The search covers 15 crystals of space group Fmm2, looking for a mean nearest-neighbour distance of 2.70 Å with a tolerance of 0.03 Å. Each candidate is calculated separately with r2SCAN in VASP 6.6.1. The mean atomic mass of each candidate is already known and listed below.

```
candidate     mean atomic mass (u)
Cs2TeI3Cl3                   97.83
Sr7CaIn2Bi2                 108.42
Ga2In2Te3Se                 103.86
Zr5HfAgAu2                  126.27
Nb2WMo2                     112.31
Si3Pb                        72.86
TiTaNbAl9                    47.05
Co5Ir3Mo8                   102.43
Co3Ir5Mo8                   119.09
ZnAu2GeSe2S2                 94.25
Tl4Se3S                     135.81
Mo3Si4Ge2                    60.61
Ag3SBr                       87.11
ZnAg2GeSe2S2                 71.98
PtIr7                       192.58
```

The choice is guided by earlier results for crystals of space group Fmm2: in these, a higher mean atomic mass mostly comes with a larger mean nearest-neighbour distance.

1. For Nb2WMo2, the first candidate, the result is 2.74 Å.
2. With the result above the target, the search moves to a lower mean atomic mass and takes Sr7CaIn2Bi2 (108.42 u), which gives 3.37 Å.
3. The result for Sr7CaIn2Bi2 moved away from the target, against the rule of thumb, so the mean atomic mass is not all that matters. The search continues. A value that is too high calls for a lower mean atomic mass, so TiTaNbAl9, whose mean atomic mass is 47.05 u, is calculated next, giving 2.70 Å.

This is the crystal sought, and the search ends.